The task here is to find the biaxial strain in the (001) plane at which the volume per atom of ZnSe (zinc blende) comes to 23.436 Å³, within 0.030 Å³. We answer it by calculation with AM05 in SIESTA 5.4.2. For this question the available settings are -1.5, -0.75, 0, +0.75 and +1.5 %, and the answer must be drawn from among them.

We begin at +0.75 % and obtain 23.287 Å³.

It helps here to recall that stretching a crystal usually gives it more volume. The value obtained so far is too low, so the next run uses +1.5 %, on the side this indicates, and yields 23.418 Å³. With this result inside the tolerance, the search is complete. It took two runs.